## Screening crystals of two elements for their minimum direct gap

This section describes a search among 10 crystals of two elements for a minimum direct gap of 2.4 eV, allowing 0.2 eV. Candidates are calculated one at a time with HSE06@PBE in GPAW. These calculations start from structures relaxed with r2SCAN+rVV10, not with the method used for the properties themselves. The mean atomic mass of each candidate is already known and is listed in the table below.

```
candidate          mean atomic mass (u)
BAs (zinc blende)                  42.9
GeO (P4/nmm)                       44.3
ZrI2 (Pmn2_1)                     115.0
SnSe (Pnma)                        98.8
TlI (rock salt)                   165.6
MgI2 (CdI2 type)                   92.7
GeF2 (P2_12_12_1)                  36.9
PbBr2 (P3m1)                      122.3
NaCl (Cmcm)                        29.2
BN (Fmm2)                          12.4
```

Among crystals of two elements, a higher mean atomic mass mostly goes with a smaller minimum direct gap, as earlier results show. This tells us which candidates to try first. Our first calculation is for GeF2, and the result is 5.5 eV. Too high. Following the rule of thumb, we move to a higher mean atomic mass and calculate PbBr2 (122.3 u), which gives 3.3 eV. If the value changed linearly with the mean atomic mass, the target would lie at about 157.2 u. Of the candidates still open, TlI (165.6 u) is the closest, and it gives 2.5 eV. The result agrees with the target within the tolerance, so the search ends with this crystal.